The task is to find, among 12 crystals of space group P6/mmm, a crystal whose density is 6.21 g/cm³ within 0.30 g/cm³. Each candidate is computed in turn with PET-MAD-S 1.6 in UPET 0.3.1.

The table gives the known mean atomic mass of the candidates.

\begin{tabular}{lr}
\hline
candidate & mean atomic mass (u) \\
\hline
VB2 & 24.19 \\
TlSb2 & 149.30 \\
LaAg3Si2 & 86.45 \\
RhPb & 155.06 \\
LaIr3Ge2 & 143.47 \\
Sc2Ta2Al3 & 76.11 \\
CsAu2 & 175.62 \\
InSb2 & 119.45 \\
NaAlGa3 & 51.83 \\
SiSb & 74.92 \\
YGe2 & 78.06 \\
SrZn5 & 69.09 \\
\hline
\end{tabular}

Earlier results for crystals of space group P6/mmm show that those with a higher mean atomic mass mostly have a higher density. This guides the choice of the next candidate. Starting with InSb2, the calculation gives a density of 7.24 g/cm³. To bring the value down, LaAg3Si2 is calculated (mean atomic mass 86.45 u, lower): 7.28 g/cm³. Contrary to expectation, LaAg3Si2 takes us further from the target, a sign that mean atomic mass is not all that counts. We continue searching. To bring the result down, the search picks a crystal with a lower mean atomic mass: SrZn5 (69.09 u). It gives 6.29 g/cm³. With this crystal the search ends after three runs.